Calculations with PBEsol in VASP 6.6.1 were used to find the strain along [001] under uniaxial stress that brought the Fermi velocity of LaC2 (I4/mmm) to 7.45 ×10⁵ m/s, within 0.01 ×10⁵ m/s. The runs were limited to -0.8, 0, +0.8 and +1.6 %. No other settings were possible.

First run at +0.8 %: 7.38 ×10⁵ m/s.

Too low. With only one point the direction was not known, so a second run followed at +1.6 %, giving 7.32 ×10⁵ m/s.

A linear estimate placed the target at about −0.13 %. The run was made at 0 % instead, as the nearest possible setting, and gave 7.45 ×10⁵ m/s.

The search ended here, since the result was inside the tolerance. Total: three runs.